# Locating the share of Sr replaced by Ba at which Sr2NbAlO6 (P4/mmm) attains a given lattice parameter a

Using SevenNet-l3i5 in SevenNet, we determined the share of Sr replaced by Ba required for the lattice parameter a of Sr2NbAlO6 (P4/mmm) to equal 3.98 Å within 0.01 Å. Runs are available at 0, 25, 50, 75 and 100 % and at no other settings.

The first calculation, at 75 %, gave 4.05 Å. The value is too high, and one point alone does not indicate the direction of the trend. A second run at 25 % gave 4.01 Å. The change was in the correct direction but insufficient, and we therefore proceeded to 0 %, which yielded 3.98 Å. With this value inside the tolerance, the search was concluded.